**Which of the crystals that contain indium has the band gap we want**

Finding which of the 12 crystals that contain indium has a band gap of 1.22 eV, within 0.06 eV, meant calculating the candidates one after the other, which I did with PBEsol in Quantum ESPRESSO. I should add that the structures used here had already been relaxed with PBE.

The table below lists the mean atomic mass of each candidate, which was already known.

| candidate | structure | mean atomic mass (u) |
|---|---|---|
| La3InSi | Pm-3m | 111.9 |
| Al2GaInP4 | Pm | 45.3 |
| In4SbAsP2 | Pmm2 | 89.7 |
| InBN2 | R3m | 38.4 |
| AlIn2AsN4 | Pm | 48.4 |
| In2PN | P3m1 | 68.7 |
| Al2In4As3P3 | P3m1 | 69.2 |
| AlInO3 | R3c | 38.0 |
| GaInAsN | P3m1 | 68.4 |
| Zr3Ti3In2C2 | P4mm | 67.1 |
| GaIn2BP4 | P-4m2 | 54.3 |
| Al2GaInP4 | P-4m2 | 45.3 |

The choice was guided by earlier results for crystals that contain indium, where those with a higher mean atomic mass mostly have a smaller band gap.

I started with GaInAsN, whose band gap came out at 0.00 eV.

This was too low, which called for a lower mean atomic mass. I chose AlInO3 at 38.0 u, and the result was 2.20 eV.

From a straight line through the last two results I estimated a mean atomic mass of about 51.5 u, and GaIn2BP4, at 54.3 u, was the closest one still untried. Its result was 0.36 eV.

The value fell short, so I went on to Al2GaInP4 (Pm), whose mean atomic mass of 45.3 u is lower. It came out at 1.26 eV.

That matches 1.22 eV, so this crystal is the one the search was after.